Adjusting the biaxial strain in the (0001) plane to obtain a chosen density for AlGaSbP (P3m1)

At which biaxial strain in the (0001) plane does the density of AlGaSbP (P3m1) come to 4.025 g/cm³, within 0.010 g/cm³? This question is answered here with PBE+D3(BJ) calculations in VASP. Only the settings 0, +1, +2 and +3 % were available for the runs.

Starting at +1 %, the calculation returns 4.157 g/cm³. It is known that stretching a crystal usually lowers its density. As the current value was too high, this pointed towards +3 %, and that run returned 4.028 g/cm³. This meets the target of 4.025 g/cm³ within the tolerance, which brought the search to an end.